Which thickness of a film with (110) faces brings the density of states near the Fermi level of TaWMo (I4mm) to 0.751 states/eV per atom, give or take 0.020 states/eV per atom? The answer comes from PBEsol calculations in SIESTA 5.4.2. At present, the runs are limited to 4.5, 6.7, 9 and 11.2 Å.

A first calculation at 4.5 Å yields 1.267 states/eV per atom. With the first run at an extreme setting and a result above the target, there is no room to go further out. The search continues with 6.7 Å and obtains 0.977 states/eV per atom. The change went the right way and fell short, so the search continues to 9 Å, where the result is 0.748 states/eV per atom. This meets the target: at 9 Å the value is 0.748 states/eV per atom, close enough to 0.751 states/eV per atom, after three runs in all.